This section finds the share of Si replaced by Ge that gives HfSiS (P4/nmm) a lattice parameter c of 7.8162 Å, within 0.0020 Å. All runs used LDA as implemented in GPAW 26.7.0. Only 0, 25, 50, 75 and 100 % are available as settings for the runs.

The first run, at 50 %, gives 7.8331 Å.
This is too high. To find the direction, we made a second run at 100 %, which gives 7.8096 Å.
A straight line through the last two runs reaches the target at about 86 %. The nearest available setting is 75 %, which gives 7.8214 Å.
The search ended without a setting that meets the tolerance. The results for the neighbouring settings 75 % and 100 % bracket the target of 7.8162 Å, yet both miss it. 75 % comes closest, at 7.8214 Å. A linear fit between the two points crosses the target at about 86 %.